We run CP2K with PBE+D4 at several values of the biaxial strain in the (10-10) plane until the band gap of Al2O3 (R-3c) lies within 0.030 eV of 5.575 eV. We take the crystal structures as relaxed with PBEsol and do not relax them again. The setup permits runs at 0, +0.75, +1.5 and +2.25 %. No intermediate or further settings enter the calculation.

Starting at 0 %, we find 6.118 eV. An extreme setting opens the search, and its result exceeds the target. The remaining candidates therefore all lie on one side. The protocol now runs +1.5 % and records 5.775 eV. A straight line through the last two runs reaches the target at about +2.37 %. The nearest available setting is +2.25 %, and it gives 5.582 eV. That meets the tolerance, so no further run is needed.